We look for the biaxial strain in the (11-20) plane that gives Cd2Hg2SeS3 (P3m1) a volume per atom of 26.02 Å³, to within 0.02 Å³, using PBEsol in VASP 6.6.1. We can run the calculations only at -1.5, -1, -0.5 and 0 %.

We start at -1.5 % and get 25.69 Å³.

We know that stretching a crystal usually gives it more volume. With the value too low, the next setting is -1 %, and it returns 25.80 Å³.

Drawing a straight line through the last two points puts the target near 0.00 %. At 0 %, the nearest option, we obtain 26.01 Å³.

This meets the target of 26.02 Å³, so no further runs are needed.